For Ta (P4_2/mnm), we search for the biaxial strain in the (001) plane that gives a density of 16.366 g/cm³ within 0.020 g/cm³, calculating each setting with EAM in LAMMPS. Keep in mind that calculations are available only at -1, -0.5, 0, +0.5 and +1 %, so the answer has to be one of these settings.

We start at 0 % and obtain 16.467 g/cm³. So far the result is too high. Recall that stretching a crystal usually lowers its density. Following that, we try +1 % next and obtain 16.272 g/cm³. A straight line through the last two runs reaches the target at about +0.52 %. The nearest available setting is +0.5 %, which gives 16.369 g/cm³. The target is met within the tolerance, and the search is complete.